The pressure at which YScGaN3 (Imm2) attains a density of 5.845 g/cm³, within 0.020 g/cm³, is sought through calculations with SevenNet-l3i5 in SevenNet. The computed data cover only the settings 0, 5, 10 and 15 GPa.

The search starts at 0 GPa, with 5.577 g/cm³. With the current value too low, the search moves to 10 GPa, because pressure raises the density. This setting gives 5.850 g/cm³. This meets the target within the tolerance and concludes the search.